For PbSO3 (P2_1/m), the volume per atom should be 14.881 Å³, within 0.020 Å³. Which biaxial strain in the (010) plane gives this? PBEsol calculations in VASP are used to find out. The available settings are 0, +0.75, +1.5 and +2.25 %, and no others.

We begin at +0.75 % and get 14.592 Å³. The result is too low. Recall that stretching a crystal usually gives it more volume. We therefore try +1.5 % and get 14.735 Å³. From the last two runs, a straight line puts the target at about +2.27 %. The nearest setting is +2.25 %. There we get 14.883 Å³. The result is close enough to 14.881 Å³. The search ends after three runs.